The search concerned Mg2AsBr (R3m): at which pressure would its band gap be 0.30 eV, within 0.01 eV? It was carried out with PBE in VASP. Only the settings 0, 2, 4, 6 and 8 GPa were open to calculation.

The first run, at 0 GPa, gave 0.15 eV. A value that was too low came from the first run, which had used the outermost setting. This left settings on a single side, and the run with 2 GPa that came next gave 0.17 eV. The change had been in the right direction but too small. A run further on, at 4 GPa, gave 0.23 eV. By a linear estimate through the last two points, the target lay at about 6.3 GPa. At 6 GPa, the nearest setting that could be used, the result was 0.30 eV. Since the value was within the tolerance, the search concluded, having required four runs in all.